# A crystal with a chosen effective electron mass among crystals that contain silicon

This entry searches 11 crystals that contain silicon for an effective electron mass of 0.374 mₑ within 0.020 mₑ, calculating one candidate at a time by PBEsol in VASP. Earlier calculations give the following values of band gap for the candidates.

| candidate | structure | band gap (eV) |
|---|---|---|
| Ba3Si6N2O12 | P-3 | 4.647 |
| SiGe3Sn4O16 | Immm | 1.188 |
| SiO2 | P6_422 | 5.525 |
| ZnAu2SiS4 | I-4 | 0.605 |
| Si2SnN4 | P2_1/m | 2.193 |
| Li4ZrTiSi2O10 | P4mm | 3.260 |
| SiSnS4 | I-4 | 2.126 |
| MgInSiN3 | Cc | 2.040 |
| HfSi3O8 | C2 | 5.188 |
| MgSi2SnN4 | Cm | 0.822 |
| Ca2SiGeO6 | Fm-3m | 2.096 |

I choose candidates with the help of earlier results for crystals that contain silicon: in these, the band gap and the effective electron mass mostly rise together, so a larger band gap points to a larger effective electron mass. For Li4ZrTiSi2O10, the first candidate, the result is 1.853 mₑ. That is too high, so I turn to a crystal with a smaller band gap: ZnAu2SiS4, whose band gap is 0.605 eV. It gives 0.115 mₑ. A straight line through the last two results puts the target at a band gap of about 1.001 eV. Of the candidates left, MgSi2SnN4 comes nearest with 0.822 eV, and it gives 0.546 mₑ. After three runs, I have not found a suitable crystal. The results and the search rule place the band gap of the wanted crystal between 0.605 eV and 0.822 eV, and no candidate left untried lies in that interval. The nearest value I obtained was 0.546 mₑ, for MgSi2SnN4.